This search looks for the biaxial strain in the (100) plane that brings the volume per atom of ScInCu2S4 (I-4) to 20.839 Å³. A deviation of up to 0.010 Å³ is accepted. All runs use PBEsol in SIESTA. Only the settings -0.75, 0, +0.75 and +1.5 % were available for the runs.

At 0 %, the calculation yields 20.773 Å³.

The result so far is too low. It is known that stretching a crystal usually gives it more volume. The next run therefore uses +1.5 %. It gives 20.898 Å³.

Fitting a straight line to the last two runs points to about +0.79 %. We take +0.75 % as the nearest option. The result is 20.838 Å³.

This value meets the target of 20.839 Å³ within the tolerance. The search is complete.